Finding the biaxial strain in the (001) plane that gives Mo (bcc) a chosen density

What biaxial strain in the (001) plane gives Mo (bcc) a density of 9.765 g/cm³, within 0.020 g/cm³? PBE calculations in ABINIT provide the answer. Calculations are available only at 0, +0.8, +1.6 and +2.4 %.

A first run at +0.8 % yields 9.975 g/cm³. +1.6 % comes next and gives 9.869 g/cm³. It was chosen because the value so far is too high and stretching a crystal usually lowers its density. A straight line through the last two runs reaches the target at about +2.38 %. The nearest available setting, +2.4 %, gives 9.764 g/cm³. That is close enough to 9.765 g/cm³. The search needed three runs in all.